At which biaxial strain in the (100) plane does the band gap of Ta2O5 (Pmmn) come to 2.216 eV, to within 0.010 eV? We answer this question with PBEsol calculations in VASP 6.6.1. Runs may be carried out at -0.5, 0, +0.5 and +1 %, and at no other settings.

At 0 %, the initial run gives 2.122 eV. Because the value is too low and its dependence on the setting is not yet known, a second run follows at -0.5 %. It gives 2.100 eV.

The value has moved the wrong way, so the next setting, +0.5 %, lies on the other side. It gives 2.211 eV. The result therefore meets the target within the tolerance. In total, three runs were needed.